## Dependence of the volume per atom of YS (rock salt) on share of S replaced by P

Calculations with PBE, carried out in VASP 6.6.1, are used to find the share of S replaced by P that brings the volume per atom of YS (rock salt) to 21.48 Å³, within 0.08 Å³. The data cover the settings 0, 25, 50, 75 and 100 % and no others.

Starting at 75 % yields 22.32 Å³. This is too high. A single run does not show which way to go, so a second run is made at 100 %. It gives 22.76 Å³. Drawing a straight line through the two latest results puts the target near 27 %. At 25 %, the nearest setting, the result is 21.50 Å³. The search is complete after three runs, since the result lies within the tolerance.